Target for CdSe (zinc blende): an electron affinity of 4.262 eV, within 0.030 eV. I vary the thickness of a film with (110) faces and calculate each setting with LDA in CP2K 2026.2. The settings available to me are 4.3, 6.5, 8.6 and 10.8 Å, and no others.

I start at 8.6 Å, which gives 4.438 eV. That is too high, and one run does not tell me which way to move, so I try 10.8 Å next. It gives 4.548 eV. The value moved away from the target, so I switch to the other side, 4.3 Å, and get 3.902 eV. Since the target falls between 4.3 Å and 8.6 Å, the next run is at 6.5 Å, which gives 4.248 eV. Close enough to 4.262 eV. I stop the search after four runs.